Matching a target shear modulus within crystals that contain magnesium

Looking among 11 crystals that contain magnesium for a shear modulus of 105.6 GPa within 3.0 GPa. Shear modulus is calculated for one candidate at a time, with PBE in VASP. Earlier calculations give the volume per atom of each candidate:

| candidate | structure | volume per atom (Å³) |
|---|---|---|
| CaMgAsBr | Pmm2 | 33.5 |
| Mg4PCl5 | P-62m | 25.1 |
| Mg6SiGe2 | Immm | 21.8 |
| Mg2CdHgTe4 | Cm | 35.5 |
| Mg2PbSe3 | P-3m1 | 23.8 |
| MgPbSeS | Pmm2 | 26.5 |
| CaMgTeSe | R3m | 26.5 |
| Mg2TeS | R3m | 28.3 |
| Mg3Si2SnN6 | P31m | 12.0 |
| Mg6TeSe5 | P3m1 | 28.1 |
| Mg4ZnO5 | Immm | 9.7 |

Earlier results for crystals that contain magnesium show that those with a larger volume per atom mostly have a lower shear modulus. This guides the choice. Beginning with Mg2TeS, the result is 15.6 GPa. The value lies below the target, and a candidate with a smaller volume per atom is taken: Mg4ZnO5 (9.7 Å³), which gives 104.1 GPa. This crystal meets the target of 105.6 GPa within tolerance. Search ends.